Finding a crystal with a given formation energy among crystals of 5 elements

We want a crystal with a formation energy of -1.8068 eV/atom, to within 0.1000 eV/atom, from a list of 14 crystals of 5 elements. The calculations, with PBE in GPAW 26.7.0, go one candidate at a time.

Each candidate comes with a known mean atomic mass, as listed here.

```
candidate,mean atomic mass (u)
GaGeSnSb3Te8 (Pm),117.7
SrZrSnPbO6 (Pm),60.1
Na2BiSbSeS3 (Pmm2),69.0
Mg2Zn2GeSn3O12 (R3),40.0
ZrHfTa2Nb2N6 (Cm),75.1
HfSi2PbN4O2 (P1),53.0
MgZn4CdSe2S4 (C222),57.0
BaSrHfTaO6 (F-43m),68.0
Ni2PtRuSi2Ge2 (Pm),76.9
Cd4Hg4Te3Se4S (Imm2),123.9
CaTiSnPbO6 (I-4),51.0
YScSiGeO7 (P1),31.5
MgZn2CdSn2O8 (Pm),45.2
Zr2HfSi2GeN8 (Pm),43.0
```

The choice of candidates is guided by what earlier results show for crystals of 5 elements: a higher mean atomic mass usually comes with a higher formation energy.

First in line is MgZn4CdSe2S4, with a result of -0.8496 eV/atom.

The result is above the target. Turning to a crystal with a lower mean atomic mass, we pick YScSiGeO7 (31.5 u) and get -2.8478 eV/atom.

Following a straight line through the latest pair of results gives a mean atomic mass of about 44.8 u. At 45.2 u, MgZn2CdSn2O8 is the closest candidate left, and it gives -1.5948 eV/atom.

A straight line through the last two results puts the target at a mean atomic mass of about 42.9 u. Of the candidates left, Zr2HfSi2GeN8 comes nearest (43.0 u), and it gives -0.9153 eV/atom.

Contrary to what the mean atomic mass suggested, Zr2HfSi2GeN8 takes the result further from the target. The rule of thumb has its limits, and we carry on. To bring the value down toward the target, we take Mg2Zn2GeSn3O12, with a lower mean atomic mass of 40.0 u. Its result is -1.7837 eV/atom.

With this, the target of -1.8068 eV/atom is met within the tolerance, and the search among the crystals is over.